Using PBEsol in VASP, I vary the biaxial strain in the (001) plane until the density of NbCd (Pmma) is 9.17 g/cm³ to within 0.01 g/cm³. For this, I am restricted to runs at -0.5, 0, +0.5 and +1 %.

At 0 % the result is 9.22 g/cm³. So far the result is too high. I know that stretching a crystal usually lowers its density, so the next setting to try was +1 %. It gave 9.11 g/cm³. Drawing a straight line through the last two points puts the target near +0.45 %. At +0.5 %, the nearest available, the result is 9.17 g/cm³. Close enough to 9.17 g/cm³. Search done.